The aim is to find, by calculation with SevenNet-0 in SevenNet 0.13.0, the biaxial strain in the (0001) plane for which the mean nearest-neighbour distance of ZrCo6Si3Ge3 (P-6m2) equals 2.4142 Å within 0.0005 Å. Calculations are available at 0, +0.8, +1.6 and +2.4 % and at no other settings.

The first run, at 0 %, gives 2.4179 Å. The first run was placed at one end of the range of settings, and its result came out too high. Only settings on one side are left to try, so the search moves to +1.6 %, which gives 2.4108 Å. Fitting a straight line to the last two runs gives an estimate of about +0.83 % for the target. With +0.8 % as the nearest available setting, the result is 2.4143 Å. With this result inside the tolerance, the search stops here, having taken three runs.